Among 9 crystals of space group C2/m that contain chlorine, one with a shear modulus of 11.81 GPa, within 0.30 GPa, was to be found. Candidates were calculated one at a time with MACE-MPA-0+D3(BJ) in MACE 0.3.16. For each candidate the volume per atom was known beforehand from earlier calculations, as shown in the following table.

| candidate | volume per atom (Å³) |
|---|---|
| LiBiCl4 | 25.51 |
| Bi4AsTe4Cl | 31.66 |
| Mg2BrCl3 | 23.45 |
| GaAgCl4 | 23.74 |
| Na5Br2Cl3 | 23.43 |
| MgCdCl4 | 23.16 |
| MgZnCl4 | 21.51 |
| ZnCd3Cl8 | 23.95 |
| Bi4PClO4 | 19.07 |

The candidates were chosen with the help of earlier results for crystals of space group C2/m that contain chlorine, in which a larger volume per atom mostly goes together with a lower shear modulus.

The first calculation was done for Na5Br2Cl3 and gave a shear modulus of 15.12 GPa.

To bring the result down, LiBiCl4 was taken next, as its volume per atom of 25.51 Å³ is larger. It gave 7.65 GPa.

The last two results, joined by a straight line, reach the target at a volume per atom of about 24.35 Å³. The candidate nearest to this, ZnCd3Cl8 (23.95 Å³), gave 9.68 GPa.

Too low, so the search moved to a smaller volume per atom, choosing Mg2BrCl3 at 23.45 Å³. It gave 11.85 GPa.

With this value the target of 11.81 GPa is reached within the tolerance, and this crystal was taken as the answer after four runs.